In search of the right share of S replaced by Sb: the density of states near the Fermi level of FeS (P4/nmm)

Using rev-vdW-DF2 in Quantum ESPRESSO, I looked for the share of S replaced by Sb at which the density of states near the Fermi level of FeS (P4/nmm) equals 0.84 states/eV per atom to within 0.01 states/eV per atom. The settings available to me were limited to 0, 6.25, 12.5 and 25 %.

The first calculation, at 0 %, comes out at 0.59 states/eV per atom. Because I had started at an extreme setting and fallen short, there was only one direction left to go. I moved to 6.25 % and obtained 0.66 states/eV per atom. Fitting a straight line to the last two runs points to about 22.3 %. The nearest setting, 25 %, gives 0.84 states/eV per atom. That result lies within the tolerance, so three runs were all it took.

The table below lists every run I have just described, in the order in which I carried them out.

| share replaced (%) | DOS within 0.4 eV of the Fermi level (states/eV per atom) |
|---|---|
| 0 | 0.59 |
| 6.25 | 0.66 |
| 25 | 0.84 |